To locate the pressure at which MoSe2 (P6_3/mmc) attains a minimum optical phonon frequency of 30.35 cm⁻¹ within 0.50 cm⁻¹, we performed PBE+D3(BJ) calculations in VASP 6.6.1 at several settings. Within the present set of calculations, the setting can take only the values 0, 1, 2 and 4 GPa, and values in between are not accessible.

A first calculation at 4 GPa gives a value of 40.67 cm⁻¹.
With the first run placed at the outermost setting and its result above the target, every remaining candidate lies on one side. The next step is 1 GPa, and it gives 33.30 cm⁻¹.
Drawing a straight line through the two most recent results, we estimate that the target is reached near -0.2 GPa. We therefore run at 0 GPa, the closest available setting, and obtain 30.19 cm⁻¹.
This lies within the tolerance around the target of 30.35 cm⁻¹, so the search ends here after three runs.

All calculations made in the course of this search appear in the table below, in the order in which they were run.

| pressure (GPa) | min. optical phonon at Γ (cm⁻¹) |
|---|---|
| 4 | 40.67 |
| 1 | 33.30 |
| 0 | 30.19 |